Target transverse strain of Nb6CoCu (Pm-3): scan over strain along [001] under uniaxial stress

At which strain along [001] under uniaxial stress does the transverse strain of Nb6CoCu (Pm-3) come to 0.187 %, within 0.030 %? Runs with PBEsol in VASP 6.6.1 were made to find out. Runs were possible only at the following settings: -1.6, -0.8, +0.8 and +1.6 %.

The search began at +1.6 %, which gave -0.336 %. The value so far was too low. Since a crystal that is stretched in one direction usually shrinks across it, the next run used -0.8 %, which gave 0.181 %. That met the target of 0.187 % within the tolerance, so the search stopped.